Target: density of states near the Fermi level of 0.149 states/eV per atom, tolerance 0.030 states/eV per atom, among 12 crystals of space group R3m that contain selenium. Density of states near the Fermi level is computed per candidate, using LDA in GPAW. Before this step, each structure was relaxed with PBEsol.

Known mean atomic mass for each candidate:

\begin{tabular}{lr}
\hline
candidate & mean atomic mass (u) \\
\hline
HgPbTeSe & 154 \\
KTiSe2 & 61 \\
MnFeSeS & 55 \\
KVSe2 & 62 \\
Cu3AsSe3S & 67 \\
YAuSeO & 95 \\
CdNiTeSe & 94 \\
ZnPbTeSe & 120 \\
YAgSeO & 73 \\
InCuSe2 & 84 \\
CrAgTeSe & 92 \\
KMnSe2 & 63 \\
\hline
\end{tabular}

Guide for the selection: in earlier results for crystals of space group R3m that contain selenium, mean atomic masses and densities of states near the Fermi level mostly move in opposite directions.

First candidate: KTiSe2. Density of states near the Fermi level: 0.790 states/eV per atom. The result is above target, so ZnPbTeSe, with a higher mean atomic mass of 120 u, is next. It gives 0.119 states/eV per atom. That matches the target of 0.149 states/eV per atom, so this crystal is the answer. Search closed after two runs.